The mean nearest-neighbour distance of ZrTi2Pb3O9 (Pmm2) as a function of biaxial strain in the (001) plane

For ZrTi2Pb3O9 (Pmm2), the task is to locate the biaxial strain in the (001) plane that gives a mean nearest-neighbour distance of 2.051 Å, with a tolerance of 0.001 Å. The runs are done with PBEsol in SIESTA. The calculations can only be run at the following settings: -1, 0, +1 and +2 %.

The search begins at 0 %, where the value is 2.038 Å.

As stretching a crystal usually moves its atoms apart, and the present value is too low, the search moves towards +2 %. With this setting we obtain 2.050 Å. The result therefore meets the target of 2.051 Å within the tolerance, and we end the search.